**A crystal with a set work function among films that contain silicon**

This search looks for a work function of 4.78 eV, within 0.04 eV, among 11 films that contain silicon, calculating one candidate at a time with PBEsol in Quantum ESPRESSO 7.5.

From earlier calculations, the candidates have the following mean nearest-neighbour distances:

| candidate | crystal structure | film | mean nearest-neighbour distance (Å) |
|---|---|---|---|
| TiPtSi2(010) | – | 11 Å, Si at the surface | 2.4960 |
| LaNi2Si(11-20) | R-3m | 4.0 Å | 2.4064 |
| La2HgSi2Pb(010) | Imm2 | 4.6 Å | 2.7580 |
| TiTaSi2Ge2(100) | C2 | 4.3 Å | 2.5773 |
| CoRuSiGe(100) | P2_1 | 13.9 Å | 2.3564 |
| YTaBe2Si2(11-20) | P-3m1 | 7.4 Å | 2.3490 |
| Ru2Si(001) | Pnma | 7.4 Å | 2.4186 |
| Al2Fe3Si3(010) | P-1 | 11.8 Å | 2.2783 |
| NiPdSi2(010) | Pmn2_1 | 5.4 Å | 2.3265 |
| PdPtSi2(100) | Pmn2_1 | 7.1 Å | 2.3756 |
| Mo2SiC(100) | Pmn2_1 | 8.9 Å | 2.1175 |

For films that contain silicon, earlier results show mean nearest-neighbour distance and work function mostly moving in opposite directions. A larger mean nearest-neighbour distance therefore points to a smaller work function.

1. For TiTaSi2Ge2(100), the first candidate, the work function comes out as 4.44 eV.
2. Too low, so the search moves to a smaller mean nearest-neighbour distance and takes TiPtSi2(010) (2.4960 Å), which yields 4.05 eV.
3. For TiPtSi2(010), the result moved away from the target. The mean nearest-neighbour distance is only a rough guide, and another candidate comes next. A smaller mean nearest-neighbour distance should raise the result, so Al2Fe3Si3(010) (2.2783 Å) follows and gives 4.80 eV.

That matches the target of 4.78 eV, so this is the crystal sought. The search ends after three runs.